The task: find which of 8 crystals that contain sodium reaches an effective electron mass of 0.301 mₑ, within 0.010 mₑ, calculating one candidate at a time with PBE in FLEUR. The crystal structures come from an earlier relaxation with PBEsol.

Earlier calculations give the band gap of each candidate:

```
candidate	structure	band gap (eV)
K2Na2H3Cl	I4/mmm	2.66
Na2O	antifluorite	2.00
Na3LiH4	Pm-3m	3.57
NaMgCuTe2	P-4m2	1.08
Na7LiO4	P-43m	2.20
Na2Al3AgO6	C2/m	2.19
NaCl	rock salt	5.17
Na3LiO2	Pn-3m	2.46
```

The choice is guided by earlier results for crystals that contain sodium: where the band gap is larger, the effective electron mass is mostly larger as well. The search starts with K2Na2H3Cl: 0.569 mₑ. This is above the target. A candidate with a smaller band gap should help, and NaMgCuTe2 has one, at 1.08 eV. Its result is 0.131 mₑ. The last two results, joined by a straight line, suggest a band gap of about 1.69 eV. Among the rest, Na2O (2.00 eV) is nearest. It gives 0.325 mₑ. No untried candidate has a band gap between 1.08 eV and 2.00 eV, the range indicated by the results and the search rule. The search therefore ends without a hit. Of the crystals tried, Na2O came closest, at 0.325 mₑ.